Crystals of space group R-3 that contain oxygen: locating a crystal with a prescribed maximum zone-centre phonon frequency without LO shift

From 16 crystals of space group R-3 that contain oxygen, a crystal with a maximum zone-centre phonon frequency without LO shift of 682.0 cm⁻¹, within 10.0 cm⁻¹, was sought. Each candidate was calculated individually with MACE-MPA-0 in MACE. The following table gives the mean atomic mass of each candidate, which was available beforehand.

| candidate | mean atomic mass (u) |
|---|---|
| Ba2TaSbO6 | 67.3 |
| Sr2LaIrO6 | 60.2 |
| TiAlBi2O6 | 58.9 |
| Ag2ReMoO6 | 59.4 |
| MgSnO3 | 38.2 |
| ScInBi2O6 | 67.4 |
| MnFeBi2O6 | 62.5 |
| SnPb3O6 | 83.6 |
| Li2NbSbO6 | 32.5 |
| HfSn3O8 | 55.2 |
| Y2ScAlO6 | 34.6 |
| La2VCrO6 | 47.7 |
| GePbB2O6 | 39.7 |
| LiBiO3 | 52.8 |
| Sr2YRuO6 | 46.1 |
| Zr7Pb2O16 | 52.4 |

The choice was guided by earlier results for crystals of space group R-3 that contain oxygen, in which a higher mean atomic mass mostly went with a lower maximum zone-centre phonon frequency without LO shift.

For MgSnO3, the first crystal calculated, the result was 608.0 cm⁻¹.

The result was too low, so a crystal with a lower mean atomic mass was chosen next: Li2NbSbO6, with a mean atomic mass of 32.5 u. It gave 802.1 cm⁻¹.

The straight line through the previous two results reached the target at a mean atomic mass of about 36.0 u. Among those left, Y2ScAlO6 was nearest, at 34.6 u, and its result was 679.2 cm⁻¹.

This matched the target of 682.0 cm⁻¹ within the tolerance, so this crystal was the one being looked for.